Which biaxial strain in the (001) plane gives Mg2ZnCdO4 (P4/mmm) the wanted in-plane stress

This entry records a search over biaxial strain in the (001) plane for Mg2ZnCdO4 (P4/mmm). The target is an in-plane stress of −10.5 GPa, within 0.8 GPa, and each run is a PBEsol calculation in CP2K 2026.2. The available runs cover -3, -1.5, +1.5 and +3 % and nothing in between.

The first run, at −1.5 %, gives −4.5 GPa.

At this point the value was too high, and it is known that more stretching needs more tensile stress. Following that, I tried −3 %, which gave −10.1 GPa. That is within the tolerance, so I ended the search here after two runs.